## Screening crystals that contain arsenic for a target formation energy

Among 10 crystals that contain arsenic, a crystal with a formation energy of -0.644 eV/atom, within 0.010 eV/atom, was sought. Candidates were calculated one after another using SevenNet-0 in SevenNet 0.13.0.

Earlier calculations had already given volume per atom for every candidate. These values are listed below.

| candidate | structure | volume per atom (Å³) |
|---|---|---|
| Al4BAs5 | Imm2 | 21.4 |
| In6Sb2AsP3 | P31m | 30.2 |
| In3SbAsP | Cm | 30.6 |
| In4Sb2AsP | Pm | 32.2 |
| In8As5P3 | Amm2 | 28.3 |
| Ga4AsP3 | Cm | 21.5 |
| In6AsP5 | R3 | 26.7 |
| Al2Ga4AsN5 | P3m1 | 13.1 |
| NiSiAs | half-Heusler | 14.8 |
| Ga3InSb2AsP | Cm | 27.4 |

Earlier results for crystals that contain arsenic showed that those with a larger volume per atom mostly had a higher formation energy. This guided the choice of candidates. The first calculation, for NiSiAs, gave -0.201 eV/atom. The value was too high. The search moved to a smaller volume per atom with Al2Ga4AsN5 (13.1 Å³), which gave -0.638 eV/atom. This crystal was within the tolerance of the target, and the search ended after two runs.